**The volume per atom of FeCoB2 (Pmn2_1) as a function of biaxial strain in the (010) plane**

The task is to find the biaxial strain in the (010) plane at which FeCoB2 (Pmn2_1) has a volume per atom of 7.680 Å³, to within 0.009 Å³. The calculations use PBEsol in VASP. The choice of settings is limited to -1.5, -0.75, 0, +0.75 and +1.5 %.

We start at 0 % and obtain 7.637 Å³. The value so far is too low. Since stretching a crystal usually gives it more volume, the next run uses +0.75 %. It gives 7.681 Å³. This falls within the tolerance. The search is complete after two runs.